Calculations with PBEsol in GPAW 26.7.0 are used to locate the biaxial strain in the (010) plane at which the strain normal to the plane of W3MoSi8 (P2/m) equals -1.068 % to within 0.100 %. Runs are available only at -3, -1.5, +1.5 and +3 %.

Run 1 at -3 %: 1.062 %. The result so far is too high. Since a crystal that is stretched in a plane usually gets thinner across it, the next run uses +1.5 %, which gives -0.534 %. From the last two runs, a straight line places the target at roughly +3.0 %, so the nearest available setting, +3 %, is run next and gives -1.055 %. The search is complete after three runs, since this value is within the tolerance.